Matching a band gap specification within crystals that contain gallium

This memo reports a search among 16 crystals that contain gallium for one with a band gap of 0.582 eV, to within 0.100 eV. Candidates are calculated one after another with r2SCAN using VASP. Known values of the formation energy, from earlier calculations, are as follows.

| candidate | structure | formation energy (eV/atom) |
|---|---|---|
| Hf2GaPt | Pmmm | -0.721 |
| Ga2SbP | P4/mmm | 0.138 |
| Sc3AlGaN5 | I4mm | -1.551 |
| Ga4In3As5N2 | R3m | -0.184 |
| Al2Ga3InAs6 | Cm | -0.484 |
| Ga2BAs2P | Imm2 | -0.249 |
| Ga7Sb6As | R3m | -0.246 |
| GaBN2 | R3m | -0.595 |
| LiGaSiO4 | C2/m | -2.512 |
| Sc6GaInN8 | C2 | -1.637 |
| AlGaRh2 | Heusler | -0.948 |
| Li2GaBiO4 | P-3m1 | -1.541 |
| Al5GaSb4As2 | Pm | -0.348 |
| Ga4Sb3As2N3 | Cm | 0.072 |
| ScAlGaIn3N6 | Cm | -0.711 |
| Mn2AlGaPb2 | P4mm | 0.023 |

For crystals that contain gallium, earlier results link a higher formation energy to a smaller band gap in most cases. The choice of candidates follows that trend.

1. Ga4Sb3As2N3 was calculated first and gives 0.000 eV.
2. Next, Ga7Sb6As, picked for its lower formation energy of -0.246 eV/atom because the last value was too low. It returns 0.000 eV.
3. That is too low, so a crystal with a lower formation energy is next: GaBN2, with a formation energy of -0.595 eV/atom. It gives 3.362 eV.
4. From the last two results, a linear estimate calls for a formation energy of roughly -0.306 eV/atom. Next is Al5GaSb4As2, with -0.348 eV/atom, returning 1.253 eV.
5. The next choice follows a straight line through the last two results, which reaches the target at a formation energy near -0.269 eV/atom. Nearest remaining is Ga2BAs2P (-0.249 eV/atom), with 0.600 eV.

That matches the target of 0.582 eV, and the search ends after five runs.